We want to find the share of Zr replaced by Hf at which ZrSiGe (F222) has a density of 9.078 g/cm³, to within 0.100 g/cm³. The calculations use PET-OMat-S in UPET. In this set of calculations, runs are possible at 0, 25, 50, 75 and 100 % and nowhere in between.

At 75 %, the first result is 8.282 g/cm³.

This lies below the target. To see which way the value moves, we run at 100 % as well and get 9.046 g/cm³.

That is within the tolerance, so the search ends here after two runs.